# Finding the biaxial strain in the (001) plane that gives PtSnTe2S2 (P2/m) the wanted volume per atom

We look for the biaxial strain in the (001) plane that brings the volume per atom of PtSnTe2S2 (P2/m) to 23.40 Å³, with a tolerance of 0.04 Å³. The calculations use PET-OMAD-S as implemented in UPET 0.3.1. Runs are only possible at the following settings: -1.5, -0.75, 0, +0.75 and +1.5 %.

The first run, at 0 %, gives 23.62 Å³.

It is well established that stretching a crystal usually gives it more volume. With the current value too high, the sensible next choice is -1.5 %, and it yields 23.20 Å³.

A linear estimate from the last two results puts the target near -0.79 %. We therefore run at -0.75 %, the closest available setting, and obtain 23.39 Å³.

Since this lies within the tolerance, no further runs are needed.